## Finding the strain along [100] under uniaxial stress that sets the maximum zone-centre phonon frequency without LO shift of InAlN2 (P-4m2)

The question is at which strain along [100] under uniaxial stress the maximum zone-centre phonon frequency without LO shift of InAlN2 (P-4m2) reaches 642 cm⁻¹, within 1 cm⁻¹. Calculations with r2SCAN+D3(BJ) in the unnamed code answer it. Runs are available only at 0, +1, +2 and +3 %.

The first run, at 0 %, gives 655 cm⁻¹. The starting setting was the most extreme one available. Its value exceeded the target. Settings on the far side do not exist, so the search moved the other way. With +1 %, the value is 648 cm⁻¹. From a straight line through the last two runs, the target lies at about +1.9 %. At +2 %, the nearest setting, the result is 642 cm⁻¹. The search finished after three runs. The last result is within the tolerance.